# Reaching a chosen band gap in Zr3HfO8 (I-42m) by adjusting the biaxial strain in the (001) plane

For Zr3HfO8 (I-42m), the biaxial strain in the (001) plane giving a band gap of 3.750 eV within 0.020 eV is sought through PBE calculations in CP2K 2026.2. We considered exclusively the values 0, +0.75, +1.5 and +2.25 %.

The first run, at 0 %, gives 4.181 eV. Here the first setting, taken from one end of the range, gave too high a result. Consequently, the search moves to +0.75 %, which gives 4.032 eV. Following a straight line through the latest pair of runs points to roughly +2.17 %. The calculation at +2.25 % returns 3.745 eV. The result agrees with the target of 3.750 eV within the tolerance, and the search is complete.